Matching a target band gap within crystals that contain arsenic

The search looks among 11 crystals that contain arsenic for one with a band gap of 0.421 eV, to within 0.030 eV. Candidates are calculated one after the other with WC in FLEUR. The geometries come from an earlier relaxation with r2SCAN.

Below, each candidate is listed with its mean atomic mass, which is known beforehand.

```json
[
  {"candidate": "RuAs2", "structure": "Pnnm", "mean atomic mass (u)": 83.64},
  {"candidate": "BAs", "structure": "zinc blende", "mean atomic mass (u)": 42.87},
  {"candidate": "Ga3As2P", "structure": "I-4m2", "mean atomic mass (u)": 65.00},
  {"candidate": "PdAs2", "structure": "Pa-3", "mean atomic mass (u)": 85.42},
  {"candidate": "GaAs", "structure": "wurtzite", "mean atomic mass (u)": 72.32},
  {"candidate": "Sr2ZnAs2", "structure": "I4/mmm", "mean atomic mass (u)": 78.09},
  {"candidate": "LaPd2As2", "structure": "I4/mmm", "mean atomic mass (u)": 100.32},
  {"candidate": "BaZnAsF", "structure": "P4/nmm", "mean atomic mass (u)": 74.16},
  {"candidate": "TaNbAsP", "structure": "Imm2", "mean atomic mass (u)": 94.94},
  {"candidate": "Al4Sb3As", "structure": "Amm2", "mean atomic mass (u)": 68.52},
  {"candidate": "LiZnAs", "structure": "half-Heusler", "mean atomic mass (u)": 49.08}
]
```

In earlier results for crystals that contain arsenic, mean atomic mass and band gap have mostly moved in opposite directions, a higher mean atomic mass going with a smaller band gap. This helps decide which candidate to try.

For the first candidate, BaZnAsF, the result is 0.202 eV.

That is too low, so a crystal with a lower mean atomic mass comes next: Al4Sb3As, whose mean atomic mass is 68.52 u. It gives 0.426 eV.

This crystal is the one that was looked for, so the search ends after two runs.